At which share of Ni replaced by Ru does the volume per atom of Ni (fcc) come to 13.172 Å³, within 0.200 Å³? Calculations with PET-OMat-S in UPET 0.3.1 answer this. Results are available for 0, 50, 75 and 100 %, and nowhere in between.

At 50 %, the starting run gives 12.334 Å³.

At this point the value is too low. To find out which way to go, a run at 0 % is added, and it gives 10.765 Å³.

Drawing a straight line through the last two results puts the target near 77 %. The closest setting on offer, 75 %, gives 13.127 Å³.

Since this lies within the tolerance of the target, no further runs are needed.